At which pressure does the lattice parameter a of Ge4SnTe5 (I4/mmm) come to 4.21 Å, within 0.01 Å? Calculations with PBEsol in CP2K answer the question. The data set contains runs at 0, 2, 4 and 6 GPa only.

At 0 GPa, the first calculation yields 4.30 Å. The value so far is too high. Since pressure usually shortens the lattice parameters, the search moves to 4 GPa, which gives 4.21 Å. The result is close enough to the target, and no further run is needed.